At which biaxial strain in the (001) plane does the volume per atom of Ba2BiSbO6 (Fm-3m) come to 15.93 Å³, within 0.04 Å³? Calculations with PBE in VASP are used to answer this. Calculations are available only at the following settings: -1.2, 0, +1.2 and +2.4 %.

The first run, at 0 %, gives 16.23 Å³. It is known that stretching a crystal usually gives it more volume. With the current value too high, the next run therefore uses -1.2 % and returns 15.95 Å³. The result agrees with the target of 15.93 Å³ within the tolerance, so the search stops here.